# Thickness of a film with (11-20) faces as a means of setting the ionisation energy of Al2SbP (P3m1)

This page records a search for the thickness of a film with (11-20) faces that brings the ionisation energy of Al2SbP (P3m1) to 5.27 eV (tolerance 0.03 eV), using HSE06@PBE as implemented in GPAW. All calculations start from structures relaxed with r2SCAN. The setting may take the values 6.1, 10.2, 14.3 and 18.4 Å and no others.

The search begins at 6.1 Å, where the result is 5.47 eV.

With the first run at the outermost setting and its value too high, only settings on the opposite side are left to consider. The next run, at 10.2 Å, gives 5.25 eV.

The result is within the tolerance, so no further runs are needed. The search required two runs in total.